Among 10 crystals that contain oxygen, the one with an effective electron mass of 0.379 mₑ, within 0.010 mₑ, is sought. The effective electron mass is calculated with PBE+D3(BJ) in CP2K for one candidate at a time. These calculations were performed on structures that had already been relaxed at the r2SCAN level.

Earlier calculations provide the band gap for each candidate. These values are collected below.

| candidate | band gap (eV) |
|---|---|
| Mg2Ge3O8 (C2/m) | 3.3 |
| Na2H3CO4F (P2_1/m) | 5.3 |
| MgAlInO4 (Imma) | 2.7 |
| Sr2MgSn2O7 (P-42_1m) | 2.5 |
| Na2BiSbO6 (R3) | 1.7 |
| MgSiO3 (P2_1/c) | 4.9 |
| SiO2 (P6_222) | 5.7 |
| Si3GeSeN4O (P1) | 3.6 |
| Sr2MgPb2O7 (P-42_1m) | 1.6 |
| In2Ge2O7 (Fd-3m) | 1.4 |

In earlier results for crystals that contain oxygen, the effective electron mass is mostly larger when the band gap is larger. The selection of candidates is based on this.

For Sr2MgSn2O7, the first candidate, the calculated effective electron mass is 0.396 mₑ. This result is above the target, so a crystal with a smaller band gap is taken next: Na2BiSbO6, whose band gap is 1.7 eV. It gives 0.424 mₑ. The result for Na2BiSbO6 moved away from the target, contrary to the rule of thumb, which shows that the band gap is not the only factor. The search is continued. A smaller band gap is sought in the next candidate because the last result lies above the target. This leads to In2Ge2O7, with 1.4 eV, which gives 0.188 mₑ. From the last two results, a linear estimate points to a band gap of roughly 1.6 eV. Among those left, Sr2MgPb2O7 is closest with 1.6 eV. It returns 0.382 mₑ. The target is thereby met within the tolerance, and this crystal is taken as the one looked for.